## Matching a wanted elastic constant C44 among crystals of four elements

Our goal is a crystal with an elastic constant C44 of 108.73 GPa, within 4.00 GPa, among 13 crystals of four elements. With PET-OMat-S in UPET, we calculate one candidate at a time until we find one.

The table below lists the volume per atom of every candidate, taken from earlier calculations.

| candidate | structure | volume per atom (Å³) |
|---|---|---|
| Cd5HgSe4S2 | P3m1 | 28.8 |
| CoNiIrSi6 | I4mm | 13.9 |
| AlGa2BN4 | P-42m | 9.8 |
| GaIn3Sb2As2 | R3m | 31.5 |
| Mg2Cd2HgTe5 | P3m1 | 35.7 |
| TiNb2CN2 | I4/mmm | 10.9 |
| TaNi6Si3Ge3 | P-6m2 | 12.7 |
| Si3Ge2Sn2C3 | R3m | 17.1 |
| YSc3InN5 | R3m | 12.5 |
| TiAl3Co3W | P-4m2 | 13.3 |
| Al3AgPtRh | P4mm | 15.0 |
| NiPd2RuSi2 | P3m1 | 13.5 |
| Al5Ga5C6N2 | P3m1 | 12.0 |

We can guide the search with a trend seen in earlier results for crystals of four elements: where the volume per atom is larger, the elastic constant C44 is mostly lower. We start with AlGa2BN4, whose elastic constant C44 comes out as 179.89 GPa. Because the value is above the target, we look for a larger volume per atom and take Si3Ge2Sn2C3 (17.1 Å³). Its result is 52.91 GPa. A straight line through the last two results puts the target at a volume per atom of about 13.9 Å³. Of the candidates left, CoNiIrSi6 is closest, at 13.9 Å³. It gives 56.88 GPa. Too low. A crystal with a smaller volume per atom should bring us closer, so we try TiNb2CN2 with 10.9 Å³, which gives 106.32 GPa. That makes this crystal the one sought, and no further candidates need to be checked.